### Adjusting share of Cd replaced by Zn to reach a chosen lattice parameter a in CdTe (zinc blende)

Calculations with PET-OMAD-S in UPET were used to find the share of Cd replaced by Zn that brought the lattice parameter a of CdTe (zinc blende) to 6.070 Å, within 0.020 Å. Only the settings 0, 25, 50, 75 and 100 % were available for runs.

The first run, at 25 %, gave 6.388 Å. Since the value was too high and one run gave no direction, the next run was placed at 50 %. Result: 6.284 Å. Since the last step had not gone far enough, the next run went further, to 75 %, and gave 6.180 Å. The last step went the right way but not far enough, so the next run was at 100 %, further on. It gave 6.074 Å. This result was close enough to the target of 6.070 Å, within the tolerance, and the search was finished.